Goal: find, among 9 crystals of space group R-3m, a crystal whose effective electron mass is 0.79 mₑ within 0.02 mₑ. Calculations use PBE+D3 in CP2K, one candidate at a time. From earlier runs, the minimum direct gap of each candidate is as follows.

```json
[
  {"candidate": "LiAgH2", "minimum direct gap (eV)": 1.013},
  {"candidate": "K4HgAs2", "minimum direct gap (eV)": 0.857},
  {"candidate": "LiSbSe2", "minimum direct gap (eV)": 0.601},
  {"candidate": "LiSbTe2", "minimum direct gap (eV)": 0.528},
  {"candidate": "SrCaI2F2", "minimum direct gap (eV)": 3.961},
  {"candidate": "K4CdAs2", "minimum direct gap (eV)": 0.767},
  {"candidate": "MgGa2N2", "minimum direct gap (eV)": 1.494},
  {"candidate": "LiSbS2", "minimum direct gap (eV)": 0.994},
  {"candidate": "NaAgF2", "minimum direct gap (eV)": 1.682}
]
```

Among crystals of space group R-3m, a larger minimum direct gap has mostly gone with a larger effective electron mass in earlier results, so the choice is made with that in mind.

First candidate: LiSbSe2, with an effective electron mass of 0.17 mₑ. Too low. Next is SrCaI2F2, which has a larger minimum direct gap (3.961 eV), giving 0.79 mₑ. This is the crystal we were looking for, so the search stops here.